## Tuning the minimum direct gap of Li4BrCl3 (R-3m) by pressure

The question is which pressure brings the minimum direct gap of Li4BrCl3 (R-3m) to 5.281 eV, within 0.020 eV. Each run uses PBEsol in FLEUR MaX-R8.1. All crystal structures had first been relaxed with PBE. Only the settings 0, 2, 4 and 8 GPa are available for runs.

The first run, at 0 GPa, gives 4.864 eV. The first run sat at the edge of the settings and fell short. Only one side is left to try. 4 GPa comes next and yields 5.273 eV. This is within tolerance of the target, 5.281 eV, and the search ends after two runs.